### Finding the share of S replaced by Se at which ZrHfS4 (single layer) reaches a target formation energy

At which share of S replaced by Se the formation energy of ZrHfS4 (single layer) comes to -1.550 eV/atom, within 0.010 eV/atom, is settled here by calculations with PBEsol in VASP. Only the settings 0, 25, 50, 75 and 100 % were available for the runs.

Starting at 100 %, the calculation gives -1.316 eV/atom.

A value that is too high at an end of the range leaves just one direction to go. So the search moves to 50 %. This run gives -1.448 eV/atom.

From a straight line through the last two points, about 11 % should reach the target. Running at the nearest setting, 0 %, gives -1.581 eV/atom.

Between 0 % and 50 % the target must be reached, so a run is made at 25 %, giving -1.515 eV/atom.

Neither of the adjacent settings 0 % and 25 % meets the tolerance, although the target of -1.550 eV/atom lies between their results. The closest result belongs to 0 %, with -1.581 eV/atom. A linear estimate between the two puts the crossing at roughly 12 %.